The target is a density of 8.975 g/cm³ within 0.200 g/cm³. Candidates are 14 crystals that contain titanium, calculated successively with r2SCAN in VASP. Already known for all candidates is the mean atomic mass, shown below.

| candidate | structure | mean atomic mass (u) |
|---|---|---|
| TiHg | P4/nmm | 124.23 |
| ZrHf3Ti2N6 | C2/m | 67.21 |
| Lu4Ti3O12 | R-3 | 54.50 |
| TiPdGe | half-Heusler | 75.64 |
| TiNb | WC type | 70.39 |
| Ti2P | P-62m | 42.24 |
| ZrHfTi2N4 | P2/m | 52.68 |
| Ti3SiO8 | Immm | 24.97 |
| Sr2TiCrO6 | Fm-3m | 37.11 |
| TiTa2WSi4Ge4 | C222 | 83.04 |
| Ti3Al2W3C4 | P3m1 | 66.43 |
| ZrTi2NiSi4 | Pm | 44.75 |
| TiPt | P4/nmm | 121.47 |
| ZrHfTiPb3O9 | P3m1 | 72.21 |

Guided by earlier results, in which crystals that contain titanium with a higher mean atomic mass mostly show a higher density, the search proceeds accordingly.

TiPt is tried first, with a density of 12.465 g/cm³. Since the value lies above the target, we turn to TiTa2WSi4Ge4, whose mean atomic mass is lower at 83.04 u. It gives 9.174 g/cm³. This crystal fulfils the requirement, and the search is complete after two runs.